## Adjustment of share of Se replaced by S to reach a set mean nearest-neighbour distance for MgCd4HgSe6 (Cm)

Calculations with PBEsol in VASP 6.6.1 were used to find at which share of Se replaced by S the mean nearest-neighbour distance of MgCd4HgSe6 (Cm) came to 2.552 Å, within 0.006 Å. Calculations could be carried out only at 0, 33.3, 50, 83.3 and 100 %.

A first calculation at 100 % yielded 2.501 Å. At the outermost setting, the first run had returned a value below the target. The search continued on the one remaining side with 50 %, which gave 2.537 Å. A linear estimate from the last two runs gave about 29 %, and the calculation was therefore made at 33.3 %, the nearest setting, yielding 2.554 Å. This lay within the tolerance, and no further settings were tried.